Screening of crystals that contain terbium for a set volume per atom

PBE calculations in VASP are run one candidate at a time to find which of 11 crystals that contain terbium has a volume per atom of 22.3 Å³, within 0.4 Å³. For every candidate, the mean atomic mass is known in advance:

```json
[
  {"candidate": "Tb2V2Hg", "structure": "P2/m", "mean atomic mass (u)": 124},
  {"candidate": "Tb2Zn3Fe2Sb", "structure": "Cmcm", "mean atomic mass (u)": 93},
  {"candidate": "TbCo9Si2", "structure": "I4_1/amd", "mean atomic mass (u)": 62},
  {"candidate": "TbAl3Ni", "structure": "Pnma", "mean atomic mass (u)": 60},
  {"candidate": "TbTe", "structure": "rock salt", "mean atomic mass (u)": 143},
  {"candidate": "Tb4Co4Ge7", "structure": "I4/mmm", "mean atomic mass (u)": 92},
  {"candidate": "Tb13Mg7Co4", "structure": "R3m", "mean atomic mass (u)": 103},
  {"candidate": "PrTbCr7P4", "structure": "Pmn2_1", "mean atomic mass (u)": 61},
  {"candidate": "TbMn6Ge6", "structure": "P6/mmm", "mean atomic mass (u)": 71},
  {"candidate": "BaSrTbTaO6", "structure": "F-43m", "mean atomic mass (u)": 66},
  {"candidate": "Tb2Co3Ge5", "structure": "C2/c", "mean atomic mass (u)": 86}
]
```

The choice is guided by earlier results for crystals that contain terbium: those with a higher mean atomic mass mostly have a larger volume per atom. The first candidate is Tb4Co4Ge7, with a volume per atom of 17.1 Å³. Too low. Next comes Tb2V2Hg, whose mean atomic mass is higher at 124 u, and it gives 22.5 Å³. That value lies within the tolerance, and the search among crystals ends here after two runs.